Question: at which pressure does the band gap of InAlN2 (R3m) reach 0.84 eV, within 0.01 eV? Calculations with revPBE in GPAW 26.7.0 answer it. The accessible settings are limited to 0, 1.5, 3 and 6 GPa.

At 0 GPa the first run gives 0.73 eV. An extreme setting was tried first, and its value is too low. The search therefore moves to the remaining side, starting with 3 GPa, which yields 0.78 eV. A linear estimate from the last two runs gives about 6.6 GPa. The next run uses the nearest setting, 6 GPa, and gives 0.83 eV. This matches the target of 0.84 eV within the tolerance, so the search ends after three runs.